Among 8 crystals of space group C2, the aim is to find a crystal with a density of states near the Fermi level of 0.96 states/eV per atom, within 0.03 states/eV per atom. The calculations use r2SCAN+rVV10 in VASP and treat one candidate at a time. Structural relaxation had been done earlier, with r2SCAN. The table below gives the known mean atomic mass of each candidate.

| candidate | mean atomic mass (u) |
|---|---|
| Ti2TaAl2W3 | 110.27 |
| ZrTiSi3Ge | 49.33 |
| TiTa2Si3Ge3 | 79.10 |
| Si3C | 24.07 |
| TaNb2Al2W3 | 121.53 |
| TiNbSi2Ge2 | 57.03 |
| TaAl2W3Mo2 | 122.29 |
| Si3Sn | 50.74 |

The search is guided by earlier results for crystals of space group C2, in which those with a higher mean atomic mass mostly also have a higher density of states near the Fermi level.

For the first candidate, ZrTiSi3Ge, the calculated density of states near the Fermi level is 0.34 states/eV per atom. This is too low, so a crystal with a higher mean atomic mass is next: TaNb2Al2W3, whose mean atomic mass is 121.53 u. It gives 0.95 states/eV per atom. This crystal is the one that was looked for, and the search ends after two runs.